### Setting the volume per atom of SnC (wurtzite) by adjusting the biaxial strain in the (0001) plane

At what biaxial strain in the (0001) plane does SnC (wurtzite) get a volume per atom of 16.823 Å³, within 0.030 Å³? Calculations with PBE in VASP answer that. Keep in mind that calculations could only be done for -0.75, 0, +0.75 and +1.5 %.

First try: -0.75 %, which gives 16.207 Å³.

Given that stretching a crystal usually gives it more volume and that the result is too low, 0 % is next. That run returned 16.418 Å³.

The last two results, joined by a straight line, hit the target at roughly +1.44 %. So next is +1.5 %, giving 16.829 Å³.

Close enough: the result is within tolerance, and three runs were needed in total.

For reference, this table lists every run from the steps above, in order.

```
strain (%)	volume per atom (Å³)
-0.75	16.207
0	16.418
1.5	16.829
```